To find which of 8 crystals that contain platinum has a maximum zone-centre phonon frequency without LO shift of 333.9 cm⁻¹ within 6.0 cm⁻¹, candidates are calculated one at a time with SevenNet-0 in SevenNet.

Already available for all candidates is the mean atomic mass, listed here:

| candidate | mean atomic mass (u) |
|---|---|
| ScPtSb (half-Heusler) | 120.60 |
| Al4NiPtIr2 (Pm) | 93.27 |
| AlPtMo6 (P-4m2) | 99.72 |
| FeCoPtRh (Pmmm) | 103.19 |
| SrNiPt (Imma) | 113.80 |
| Fe7PdPt8 (Cmmm) | 128.62 |
| NiPtIr2Ge4 (Pm) | 116.09 |
| Pd7PtSi4 (Pmm2) | 87.70 |

Among crystals that contain platinum, a higher mean atomic mass has mostly gone with a lower maximum zone-centre phonon frequency without LO shift in earlier results, and the search uses this as a guide.

For the first candidate, ScPtSb, the result is 163.9 cm⁻¹.

The result is below the target. The next candidate, Pd7PtSi4, has a lower mean atomic mass of 87.70 u and gives 331.6 cm⁻¹.

That matches the target of 333.9 cm⁻¹, and the search stops with this crystal.